A screen of crystals of space group Cm that contain sulfur for a chosen band gap

Among 9 crystals of space group Cm that contain sulfur, we looked for one with a band gap of 2.04 eV, within 0.07 eV. The band gap was calculated with GLLB-SC in GPAW, candidate by candidate. A prior relaxation with PBEsol supplied the crystal structures.

For each candidate, the mean atomic mass was known in advance. The table gives it.

\begin{tabular}{lr}
\hline
candidate & mean atomic mass (u) \\
\hline
Mg3Zn6Cd3Se4S8 & 57 \\
ZnCd3Se2S2 & 78 \\
Zn4Te2SeS & 78 \\
Tl3AsSe2S & 125 \\
HgPb4SeS4 & 124 \\
CdPb4SeS4 & 115 \\
Zn5SeS4 & 53 \\
ZnPb4SeS4 & 110 \\
Cd6Te3SeS2 & 100 \\
\hline
\end{tabular}

The choice followed earlier results for crystals of space group Cm that contain sulfur. In these, the band gap was mostly smaller where the mean atomic mass was higher. We started with ZnPb4SeS4. It gave 1.85 eV. Below the target. A crystal with a lower mean atomic mass was needed. We took Cd6Te3SeS2 (100 u), which gave 1.27 eV. The value for Cd6Te3SeS2 went the wrong way. Mean atomic mass did not explain everything. We kept searching. As the value falls short of the target, a candidate with a lower mean atomic mass is chosen, namely ZnCd3Se2S2 (78 u), which yields 2.04 eV. This crystal met the target of 2.04 eV. The search ended.